# Which of the crystals that contain titanium has the wanted shear modulus

This section searches 14 crystals that contain titanium for one with a shear modulus of 125.2 GPa. A deviation of 5.0 GPa is allowed. Each candidate is calculated separately with PET-MAD-S 1.6 in UPET. The next table shows one value per candidate. It is the volume per atom, taken from earlier calculations.

| candidate | structure | volume per atom (Å³) |
|---|---|---|
| TiAl6W | P4/mmm | 15.112 |
| TiWN2 | Pmm2 | 9.864 |
| TiWCN | Cm | 10.127 |
| HfTiIr2Si4 | Pm | 14.902 |
| Ti2TaWN2 | P4mm | 12.240 |
| Hf3Ti2NbC6 | C2/m | 11.494 |
| HfTiNbN3 | I4mm | 10.806 |
| ZrTi2NbSi6Ge2 | C222 | 15.198 |
| HfTi2TaN4 | Pmm2 | 10.246 |
| TiNbSi2 | Pmmm | 15.125 |
| TiNb2MoS8 | Pm | 19.064 |
| TiAs | rock salt | 17.355 |
| TiNbRu2 | Heusler | 15.357 |
| TiTaNb2N4 | R3m | 10.516 |

We use a trend to guide the search. For crystals that contain titanium, earlier results link a larger volume per atom to a lower shear modulus in most cases. For the first run, I chose TiNbSi2. Its calculated shear modulus is 57.4 GPa. The result falls short of the target. The next crystal needs a smaller volume per atom. HfTiNbN3 fits this with 10.806 Å³. Its result is 127.7 GPa. The target of 125.2 GPa is met within the tolerance. The search over crystals took two runs.